Searching crystals with the rock-salt structure for a wanted elastic constant C12

Among 8 crystals with the rock-salt structure, we look for one that reaches an elastic constant C12 of 104.8 GPa, within 3.0 GPa, calculating each candidate with AM05 in VASP.

The table below lists the formation energy of every candidate, taken from earlier calculations.

| candidate | formation energy (eV/atom) |
|---|---|
| TaC | -0.6531 |
| TiC | -0.8807 |
| ZrC | -0.8965 |
| YAs | -1.5526 |
| HfC | -0.9997 |
| TiAs | -0.8659 |
| MgS | -1.3840 |
| TiP | -1.1597 |

Earlier results for crystals with the rock-salt structure show that those with a higher formation energy mostly have a higher elastic constant C12, and this guides the choice of the next candidate. The first candidate, YAs, gives 23.5 GPa. The value falls short, so the search moves to a higher formation energy. HfC, at -0.9997 eV/atom, returns 104.6 GPa. The crystal thus fulfils the condition, and the search ends after two runs.